The target is a minimum optical phonon frequency of 196 cm⁻¹ for NbS2 (single layer), with a tolerance of 2 cm⁻¹. The setting varied is biaxial strain in its plane. Each run is a PBE calculation in CP2K. Calculations can be run at 0, +1.5, +3 and +6 % and at no other settings.

The first calculation is done at 0 %. It gives 204 cm⁻¹.

The search began at the end of the range. That first value was too high. So the remaining settings all lie on one side. Next comes +1.5 %, which gives 195 cm⁻¹. That is within the allowed distance from 196 cm⁻¹. The search is complete.